# Search over biaxial strain in the (0001) plane for a target mean nearest-neighbour distance in InHg (R-3m)

We want to know the biaxial strain in the (0001) plane at which InHg (R-3m) has a mean nearest-neighbour distance of 3.126 Å, to within 0.001 Å. The runs below were done with PBE in VASP. Keep in mind that runs exist for 0, +1, +2 and +3 % only.

Starting at +1 %, we obtain 3.137 Å.
The result is above the target. A single run does not tell us the direction, so a second one follows at +2 %, giving 3.128 Å.
The last step went the right way but not far enough, so the next run is at +3 %, further on. It gives 3.126 Å.
This meets the target within the tolerance. In total the search took three runs.